We want to find the biaxial strain in the (010) plane that brings the in-plane stress of W2MoSi6 (C2/m) to −5.461 GPa, within 0.500 GPa. The in-plane stress is calculated with PBEsol, using the unnamed code. Runs are possible at -1, -0.5, +0.5 and +1 % and at no other setting.

Starting at −0.5 %, the calculation gives −2.713 GPa.

With the result too high, the choice of the next setting follows from the fact that more stretching needs more tensile stress. Running −1 % gives −5.508 GPa.

That is within the accepted range of the target, so the search finishes here.

If one interpolates between the runs, the −5.461 GPa mark would be hit at roughly −0.992 %.